### Finding a crystal among crystals of space group Amm2 that has the wanted density of states near the Fermi level

This entry follows a search through 8 crystals of space group Amm2 for a density of states near the Fermi level of 0.610 states/eV per atom, within 0.020 states/eV per atom. Each candidate is calculated in turn with optB86b-vdW, using VASP 6.6.1.

From earlier calculations, the candidates have the following values of volume per atom:

| candidate | volume per atom (Å³) |
|---|---|
| Nb3CN2 | 11.9 |
| Ta2NbN3 | 10.9 |
| Ta3CN2 | 11.7 |
| Ta2WN3 | 10.6 |
| ZrTiW2N2 | 13.1 |
| TiTa2N3 | 10.5 |
| ZrW2MoN2 | 13.2 |
| Ta2VN3 | 10.1 |

Earlier results for crystals of space group Amm2 show that those with a larger volume per atom mostly have a higher density of states near the Fermi level. This helps decide which candidate to try next.

A first calculation for Ta2VN3 gives a density of states near the Fermi level of 0.102 states/eV per atom. Too low. We move to a larger volume per atom and try ZrW2MoN2 (13.2 Å³), which gives 0.621 states/eV per atom. This crystal is the one we were after, and the search ends.